Search among 8 crystals of space group I-4m2 that contain silicon for a density of states near the Fermi level of 0.416 states/eV per atom within 0.010 states/eV per atom, calculating one candidate at a time with SCAN in VASP 6.6.1. Each candidate with its known mean atomic mass:

\begin{tabular}{lr}
\hline
candidate & mean atomic mass (u) \\
\hline
PtSi & 112 \\
SiGe & 50 \\
Si4Ge2SnC3 & 41 \\
ZrPtRuSi2 & 89 \\
Si4Ge2PbC3 & 50 \\
ZrNiRuSi2 & 61 \\
SiSn & 73 \\
SiPb & 118 \\
\hline
\end{tabular}

Among crystals of space group I-4m2 that contain silicon, a higher mean atomic mass has mostly gone with a higher density of states near the Fermi level in earlier results. The choice follows this.

Run 1 is Si4Ge2SnC3, with density of states near the Fermi level at 0.107 states/eV per atom. The value lies below the target, and a candidate with a higher mean atomic mass is taken: PtSi (112 u), which gives 0.416 states/eV per atom. It is within tolerance, so this is the crystal sought.